We have 8 crystals of the NiAs type and want the one with a longitudinal speed of sound of 9.19 km/s, allowing 0.20 km/s. The longitudinal speed of sound is calculated with PET-OMAD-S in UPET for one candidate at a time.

Earlier calculations give the volume per atom of each candidate, listed in the table below.

| candidate | volume per atom (Å³) |
|---|---|
| SiGe | 17.59 |
| AlP | 15.89 |
| ScN | 11.51 |
| AlAs | 18.02 |
| CdSe | 22.65 |
| SiC | 8.34 |
| RhBi | 20.55 |
| AlSb | 23.07 |

For crystals of the NiAs type, a larger volume per atom mostly goes with a lower longitudinal speed of sound, according to earlier results. This helps us decide which candidate to try.

First we calculate RhBi and obtain 3.82 km/s.

Too low. Next is ScN, whose volume per atom is smaller, at 11.51 Å³. Its result is 9.29 km/s.

This is within the tolerance, so this crystal is the one we were looking for.